This search aims to find the biaxial strain in the (0001) plane at which WSe2 (P6_3/mmc) attains a mean nearest-neighbour distance of 2.5286 Å, to within 0.0009 Å, using PET-OMat-S+D3(BJ) calculations in UPET 0.3.1. Runs were possible at -3.6, -2.4, -1.2 and 0 % and at no other settings, which limits the question to these points.

The search opens with a run at 0 %, which gives 2.5354 Å.

The value so far was too high. Because stretching a crystal usually moves its atoms apart, the next run used -1.2 %, which gave 2.5287 Å. This meets the target of 2.5286 Å within the tolerance, and the search stops.